This section determines, by calculation with PBEsol in CP2K, the strain along [110] under uniaxial stress that gives SiGe (zinc blende) a minimum direct gap of 1.29 eV to within 0.01 eV. At settings other than 0, +0.75, +1.5 and +2.25 %, no runs could be done.

The search begins at 0 %, where the result is 1.36 eV. The first run was made at one end of the available range of settings, and its value was too high. Only settings on one side therefore remain, and the next run, at +0.75 %, gives 1.28 eV. This result is close enough to the target of 1.29 eV, so the search stops here, after two runs in total. A value of exactly 1.29 eV corresponds, by interpolation, to about +0.656 %.